Reaching a set density of states near the Fermi level in TiAu2 (I4/mmm) by varying the thickness of a film with (001) faces

Which thickness of a film with (001) faces puts the density of states near the Fermi level of TiAu2 (I4/mmm) at 1.108 states/eV per atom, within 0.020 states/eV per atom? Calculations with PBEsol in Quantum ESPRESSO settle it. Runs are only available at 4.2, 8.5, 12.7 and 16.9 Å.

At 12.7 Å the result is 1.047 states/eV per atom. That is too low, and one run doesn't tell which way to go, so I tried 4.2 Å: 1.315 states/eV per atom.

Since the target falls between 4.2 Å and 12.7 Å, I tried 8.5 Å in between and got 1.120 states/eV per atom. That is close enough, so the search stops after three runs.